Choosing the pressure that gives Al3InP4 (Pm) a wanted lattice parameter b

This search concerns Al3InP4 (Pm) and its lattice parameter b. The target is 3.927 Å, with a tolerance of 0.001 Å. The setting to vary is the pressure, and the runs use PET-MAD-S 1.6 in UPET. Calculations are available only at 0, 0.5, 1 and 1.5 GPa.

The search starts at 0 GPa. The result is 3.936 Å. The last value was too high. It is known that pressure usually shortens the lattice parameters. We therefore try 0.5 GPa. With this setting the result is 3.927 Å. That meets the target of 3.927 Å. No further runs are needed.